Goal: a formation energy of −2.1006 eV/atom, with a tolerance of 0.0700 eV/atom. Candidates: 15 crystals that contain molybdenum. Method: LDA in SIESTA 5.4.2, one crystal per run. For each candidate, earlier calculations have already given the mean nearest-neighbour distance:

\begin{tabular}{lrr}
\hline
candidate & structure & mean nearest-neighbour distance (Å) \\
\hline
Mo2Te2SeS & P-6m2 & 2.58 \\
CuMo3 & Cu3Au type & 2.71 \\
MoB & Cmcm & 2.07 \\
WMo2SnTe8 & P3m1 & 2.82 \\
MoSn3O8 & Immm & 2.01 \\
NbMoSn2Se3S5 & Cm & 2.48 \\
TiMo3S8 & Imm2 & 2.38 \\
WMoSe4 & C2/m & 2.53 \\
ReMoSe3S & P3m1 & 2.48 \\
Ti3MoSi8 & C222 & 2.50 \\
WMoN & R3m & 2.13 \\
Ta2WMo & Heusler & 2.75 \\
NbMo & Cmmm & 2.74 \\
MoPbO4 & I4\_1/a & 1.91 \\
PtMoTe4 & P-6m2 & 2.72 \\
\hline
\end{tabular}

The choice rests on earlier results for crystals that contain molybdenum. There, the formation energy is mostly higher where the mean nearest-neighbour distance is larger.

A first run on ReMoSe3S returns a formation energy of −0.4694 eV/atom. To bring the value down, the next candidate has a smaller mean nearest-neighbour distance: MoPbO4 (1.91 Å). It returns −2.1361 eV/atom. Done in two runs: this crystal is the one that was looked for.